# Matching a prescribed density within a set of crystals that contain iridium

Calculations with PBE in VASP 6.6.1 are used, one candidate at a time, to find which of 10 crystals that contain iridium has a density of 17.1 g/cm³ to within 0.5 g/cm³. Already known for all candidates, the mean atomic mass is collected in the table below.

```json
[
  {"candidate": "IrC (wurtzite)", "mean atomic mass (u)": 102.12},
  {"candidate": "IrRu3Si (Pm-3m)", "mean atomic mass (u)": 104.70},
  {"candidate": "Sc3Ir (ReO3 type)", "mean atomic mass (u)": 81.77},
  {"candidate": "MgIr2H2 (P6/mmm)", "mean atomic mass (u)": 82.15},
  {"candidate": "Sr4Ir (Im-3m)", "mean atomic mass (u)": 108.54},
  {"candidate": "PtIr (rock salt)", "mean atomic mass (u)": 193.65},
  {"candidate": "IrF2 (rutile)", "mean atomic mass (u)": 76.74},
  {"candidate": "IrAs (CsCl type)", "mean atomic mass (u)": 133.57},
  {"candidate": "AuIr (rock salt)", "mean atomic mass (u)": 194.59},
  {"candidate": "PtIr2 (rutile)", "mean atomic mass (u)": 193.17}
]
```

As earlier results for crystals that contain iridium show, those with a higher mean atomic mass tend to have a higher density, which serves as a guide in choosing candidates.

The first candidate is Sr4Ir, with a density of 4.4 g/cm³.

Too low a result points to a higher mean atomic mass, and AuIr, at 194.59 u, is calculated next, yielding 17.4 g/cm³.

The tolerance is satisfied, which identifies this crystal as the one the search was looking for.